## Tuning the volume per atom of KHF2 (I4/mcm) by strain along [100] under uniaxial stress

Using VASP with PBE, we search for the strain along [100] under uniaxial stress giving KHF2 (I4/mcm) a volume per atom of 14.274 Å³, within 0.008 Å³. Runs can only be done at -1.5, -0.75, 0, +0.75 and +1.5 %.

At +1.5 %, the first result is 14.322 Å³.

So far the result is too high. Given that stretching a crystal usually gives it more volume, +0.75 % is the natural next step, and it gives 14.277 Å³.

That is close enough to the target of 14.274 Å³, and the search stops here.